This search goes through 16 crystals of the NiAs type looking for a Debye temperature of 202.69 K (tolerance 20.00 K). Each candidate is calculated on its own, using PET-OMat-S in UPET. Below is the volume per atom per candidate, as found in earlier calculations.

```json
[
  {"candidate": "ZnCo", "volume per atom (Å³)": 12.3},
  {"candidate": "InBi", "volume per atom (Å³)": 32.0},
  {"candidate": "NiS", "volume per atom (Å³)": 13.3},
  {"candidate": "NbN", "volume per atom (Å³)": 10.9},
  {"candidate": "RhPb", "volume per atom (Å³)": 21.3},
  {"candidate": "PtPb", "volume per atom (Å³)": 23.2},
  {"candidate": "WN", "volume per atom (Å³)": 10.2},
  {"candidate": "HfSe", "volume per atom (Å³)": 19.3},
  {"candidate": "CoRh", "volume per atom (Å³)": 12.7},
  {"candidate": "CuSn", "volume per atom (Å³)": 19.4},
  {"candidate": "TaN", "volume per atom (Å³)": 10.9},
  {"candidate": "NbP", "volume per atom (Å³)": 16.1},
  {"candidate": "GaAs", "volume per atom (Å³)": 19.7},
  {"candidate": "CoBi", "volume per atom (Å³)": 19.0},
  {"candidate": "NiGe", "volume per atom (Å³)": 14.1},
  {"candidate": "ZrTe", "volume per atom (Å³)": 24.1}
]
```

For crystals of the NiAs type, past results show volume per atom and Debye temperature mostly moving in opposite directions: a larger volume per atom, a lower Debye temperature. That steers the search.

1. The first run is TaN, giving 516.32 K.
2. Since the value exceeds the target, the next candidate is RhPb, whose volume per atom is larger at 21.3 Å³. Its result is 208.58 K.

This is the crystal we were looking for, found after two runs.